At which strain along [010] under uniaxial stress does the volume per atom of GeSn4Te2S3 (Cm) come to 25.81 Å³, within 0.02 Å³? This was determined from PBEsol calculations performed in the unnamed plane-wave code. Runs are available at 0, +1.5, +3 and +4.5 % and at no other settings.

The search started at 0 %, where the value obtained was 25.56 Å³.

It is known that stretching a crystal usually gives it more volume. With the current value too low, the search moved to +1.5 %, where the result was 25.68 Å³.

A linear estimate based on the last two runs places the target near +3.1 %. We therefore calculated at +3 %, the closest available setting, and obtained 25.80 Å³.

The result is within the tolerance, and no further runs were needed. In total the search took three runs.